### Tuning the minimum direct gap of AlB2PN2 (Cm) by strain along [001] under uniaxial stress

This entry tracks a search for the strain along [001] under uniaxial stress that brings the minimum direct gap of AlB2PN2 (Cm) to 1.83 eV, within 0.01 eV, using PBE+D3(BJ) calculations in VASP 6.6.1. Calculations are available only at the following settings: -1.5, -1, -0.5 and 0 %.

Starting from 0 %, the first result is 1.90 eV. The first run sat at one end of the available settings and its value came out too high. That leaves only the settings on one side, so the next run uses -1 %, which gives 1.84 eV. That is close enough to the target of 1.83 eV, and the search ends.